Which of 14 crystals that contain hafnium has a formation energy of −0.763 eV/atom, within 0.100 eV/atom? The formation energy is calculated with PBE in GPAW, one candidate at a time. Earlier calculations give the mean nearest-neighbour distance of each candidate:

```
candidate           mean nearest-neighbour distance (Å)
CaHfAl2O6 (Imm2)                                 1.9574
HfSnPb2O6 (Pmm2)                                 2.1496
Hf2TiNbO8 (I-4m2)                                2.1545
HfTi3Si4 (Pmc2_1)                                2.5090
ZrHfN2F2 (P-4m2)                                 2.2419
Zr2HfSiO8 (P-4m2)                                1.9894
HfNb3Si3Ge (Pm)                                  2.5508
HfPd2PtGe2 (P2/m)                                2.6609
HfWSi4 (F222)                                    2.5535
ZrHfSnO6 (P3m1)                                  2.2002
SrHfO3 (P4mm)                                    2.2110
Ba3HfTi2O9 (P-3m1)                               2.1846
ZrHfVRe3 (P6_3mc)                                2.7576
ZrHfSO3 (Amm2)                                   2.1859
```

Earlier results for crystals that contain hafnium show that those with a larger mean nearest-neighbour distance mostly have a higher formation energy. This guides the choice of candidates. For ZrHfSO3, the first candidate, the formation energy is −2.849 eV/atom. The result falls short of the target. Next comes HfPd2PtGe2, whose mean nearest-neighbour distance is larger at 2.6609 Å. Result: −0.483 eV/atom. The last two results define a straight line that reaches the target at a mean nearest-neighbour distance of about 2.6047 Å. The next candidate, HfWSi4 (2.5535 Å), gives −0.350 eV/atom. The result for HfWSi4 moved away from the target, against the rule of thumb. The mean nearest-neighbour distance alone does not decide the outcome. The search continues. Since the value is above the target, the search moves to a smaller mean nearest-neighbour distance. HfTi3Si4, at 2.5090 Å, yields −0.762 eV/atom. The crystal meets the criterion, so no further candidate is needed. Total: four runs.